Searching over biaxial strain in the (001) plane for a target density in TiO2 (P2_1/c)

The task is to find the biaxial strain in the (001) plane at which TiO2 (P2_1/c) has a density of 4.52 g/cm³. A result within 0.01 g/cm³ counts. We use PBE in SIESTA. Runs are possible at -1.6, -0.8, 0, +0.8 and +1.6 %, and at no other setting.

We begin with a run at 0 %. It returns 4.44 g/cm³.

We are too low at the moment. Recall that stretching a crystal usually lowers its density. This points us to -1.6 %, which gives 4.53 g/cm³. That is within the tolerance, so the search ends.